This report tracks a search for the biaxial strain in the (001) plane that brings the density of BaSrRu2O6 (Fm-3m) to 6.88 g/cm³ within 0.01 g/cm³, using PBE in Quantum ESPRESSO. The available settings are limited to -4.5, -3, -1.5 and 0 %.

The first result, at 0 %, is 6.76 g/cm³. So far the result is too low, and stretching a crystal usually lowers its density. The search therefore moves to −3 %, giving 6.97 g/cm³. By a straight line through the last two points, the target lies near −1.7 %. At −1.5 %, the closest available, the result is 6.89 g/cm³. This is close enough to the target, and the search ends after three runs.

Summary of all runs so far, in the order they were made:

```
strain (%)  density (g/cm³)
0                      6.76
−3                     6.97
−1.5                   6.89
```